This study identifies, by calculation, the pressure required for the lattice parameter c of BaCaZr2O6 (P4/mmm) to equal 8.31 Å within 0.01 Å. All runs use PET-OMat-S as implemented in UPET. The search is restricted to the discrete settings 0, 3, 6 and 12 GPa.

Starting at 0 GPa, we obtain 8.37 Å.

The present value is too high. Because pressure usually shortens the lattice parameters, the appropriate next setting is 3 GPa, and this yields 8.31 Å. As this matches 8.31 Å within the tolerance, the procedure is complete after two runs.